Calculations with SevenNet-0 in SevenNet 0.13.0 were run to find the pressure that brings the lattice parameter c of ZrHfPb2O6 (R3m) to 14.6914 Å, within 0.0100 Å. Calculations can only be run at 0, 1.5, 3 and 6 GPa.

The search begins at 0 GPa, which gives 14.7689 Å. So far the value is too high. Since pressure usually shortens the lattice parameters, the next setting lies on the side that corrects this, and 1.5 GPa gives 14.6900 Å. That is close enough to 14.6914 Å, so the search stops after two runs. For exactly 14.6914 Å, interpolation between the runs suggests a setting of about 1.47 GPa.